To find a crystal with a transverse speed of sound of 3.9 km/s, within 0.1 km/s, among 14 crystals of space group Immm that contain carbon, we calculate the transverse speed of sound of the candidates one by one, with PET-OMAD-S in UPET 0.3.1.

The mean atomic mass is already known for each candidate, as listed below.

| candidate | mean atomic mass (u) |
|---|---|
| HfTa6C7 | 96 |
| ZrTa6C7 | 90 |
| Ta6VC7 | 87 |
| Ti2Nb3CN4 | 44 |
| NbV3SiC3 | 39 |
| Ta2VC3 | 75 |
| ZrTa2C3 | 82 |
| KC | 26 |
| Hf2TaC3 | 96 |
| ZrHf2C3 | 81 |
| HfTa2V2C5 | 70 |
| ZrTi2C3 | 37 |
| Hf2TiC3 | 73 |
| Ta2GeC | 112 |

Among crystals of space group Immm that contain carbon, a higher mean atomic mass has mostly gone with a lower transverse speed of sound in earlier results. We use this to decide which candidate to try.

The first candidate is ZrTi2C3, and its transverse speed of sound comes out as 5.1 km/s.

That is too high, so we turn to a crystal with a higher mean atomic mass: Ta2VC3, whose mean atomic mass is 75 u. It gives 3.7 km/s.

A straight line through the last two results puts the target at a mean atomic mass of about 70 u. Of the remaining candidates, HfTa2V2C5 comes nearest (70 u), and it gives 3.9 km/s.

So this is the crystal in question, and no further candidates need to be checked.